Adjusting biaxial strain in the (001) plane to reach a target strain normal to the plane in Li2WO4 (spinel)

The question is at which biaxial strain in the (001) plane the strain normal to the plane of Li2WO4 (spinel) reaches -0.994 %, within 0.200 %. We answer it with optB88-vdW calculations in SIESTA 5.4.2. Keep in mind that the calculations are available at -2.4, -1.2, +1.2 and +2.4 % and at no other settings.

The first run, at -1.2 %, gives 1.246 %. At this point the result is too high. It is known that a crystal that is stretched in a plane usually gets thinner across it. Following that, the next run uses +1.2 %, and the value there is -1.123 %. This falls inside the tolerance, so no further runs are needed. In total the search took two runs. For reference, interpolating between the runs puts exactly -0.994 % at about +1.07 %.